**Matching a wanted minimum direct gap within crystals of space group Pmm2 that contain oxygen**

Which of 12 crystals of space group Pmm2 that contain oxygen has a minimum direct gap of 1.548 eV, within 0.080 eV? We calculate the minimum direct gap one candidate at a time with WC in SIESTA. Before these calculations, all structures were relaxed with a different method, PBE.

The following table gives the known mean atomic mass for all candidates.

| candidate | mean atomic mass (u) |
|---|---|
| K2TaNbO6 | 44.8 |
| Na2TaNbO6 | 41.6 |
| Ca2ZrSnO6 | 38.6 |
| ScNbPb2O6 | 64.8 |
| Ba2VGaO6 | 49.1 |
| AuSn2SbO6 | 65.2 |
| Ca2TiSnO6 | 34.3 |
| Zr3TiO8 | 37.5 |
| Cs2TaNbO6 | 63.6 |
| Ca2SnPbO6 | 50.2 |
| Ba2NbGaO6 | 53.3 |
| Li2TaNbO6 | 38.4 |

For crystals of space group Pmm2 that contain oxygen, earlier results link a higher mean atomic mass to a smaller minimum direct gap in most cases. Candidates are picked with this in mind. The calculation for AuSn2SbO6, the first candidate, yields a minimum direct gap of 0.736 eV. Since the value is below the target, we turn to Ba2NbGaO6, with a lower mean atomic mass of 53.3 u. It returns 1.507 eV. With this, the crystal that was looked for is found.